**Finding the thickness of a film with (010) faces at which WMoO4 (Cmmm) reaches a given density of states near the Fermi level**

At what thickness of a film with (010) faces does the density of states near the Fermi level of WMoO4 (Cmmm) reach 0.667 states/eV per atom, to within 0.020 states/eV per atom? We answer this with calculations using PBEsol in VASP 6.6.1. Only the settings 3.5, 7, 10.5 and 14 Å are open to calculation, so the search proceeds over this list alone.

We begin at 10.5 Å and obtain 0.361 states/eV per atom. The value is below the target. Since one run alone does not show the direction, we try 14 Å next and obtain 0.342 states/eV per atom.

That step made things worse, so the next setting, 7 Å, lies on the other side. It gives 0.418 states/eV per atom. Since the last step helped but fell short, we go on to 3.5 Å, which gives 0.672 states/eV per atom. This falls within the tolerance, and with it the search ends after four runs in all.